# Strain normal to the plane of CsOs2O6 (Fd-3m) versus biaxial strain in the (001) plane: search for a target value

We search for the biaxial strain in the (001) plane that brings the strain normal to the plane of CsOs2O6 (Fd-3m) to 1.06 %, within 0.20 %, using PBEsol calculations in GPAW 26.7.0. Results can be obtained for -3, -1.5, +1.5 and +3 %, but not for intermediate or other settings.

A first run at +1.5 % gives -1.15 %. The result so far is too low. The search continues on the side indicated by the fact that a crystal that is stretched in a plane usually gets thinner across it, with -3 % giving 2.37 %. Fitting a straight line to the last two runs puts the target near -1.3 %. At -1.5 %, the nearest available setting, the result is 1.18 %. This lies within the tolerance, and the search is complete.